We looked for the biaxial strain in the (100) plane that brings the volume per atom of Al5Co2 (C2/m) to 13.312 Å³ (tolerance 0.020 Å³), calculating with LDA in VASP 6.6.1. Only 0, +0.8, +1.6 and +2.4 % can be used as settings for the runs.

A first calculation at 0 % yields 13.193 Å³.

The current value is too low. As stretching a crystal usually gives it more volume, +0.8 % is the sensible next step, and it gives 13.313 Å³. That meets the tolerance, and the search finishes after two runs.